The question here is which of 9 crystals that contain molybdenum has a density of 8.01 g/cm³ to within 0.20 g/cm³. We calculate the density candidate by candidate with SevenNet-0, using SevenNet 0.13.0.

The mean atomic mass is already known for every candidate and is listed below.

```
candidate	mean atomic mass (u)
ZrMoN2 (P4/nmm)	53.80
Zr3CrMo2N6 (P3m1)	50.13
SrMoSnO6 (P312)	44.25
WMoSiN (Pmm2)	80.47
MoSb2 (Pnnm)	113.16
ZrHf2MoC4 (C2/m)	74.02
ReMoO6 (P4mm)	47.27
MoSiO4 (Cmmm)	31.34
ZrHf3Mo2N6 (R3)	75.22
```

For crystals that contain molybdenum, earlier results indicate that the density is mostly higher where the mean atomic mass is higher. We rely on this when choosing candidates. First in line is ZrHf3Mo2N6. Its density is 11.08 g/cm³. The value lies above the target, so we move to SrMoSnO6, whose lower mean atomic mass of 44.25 u should help. It gives 4.89 g/cm³. Following a straight line through the previous two results, the target lies at a mean atomic mass of about 59.86 u. We therefore take ZrMoN2, whose mean atomic mass of 53.80 u is closest among the rest, and obtain 7.99 g/cm³. That result lies within the tolerance, which makes this crystal the one sought. The search took three runs in total.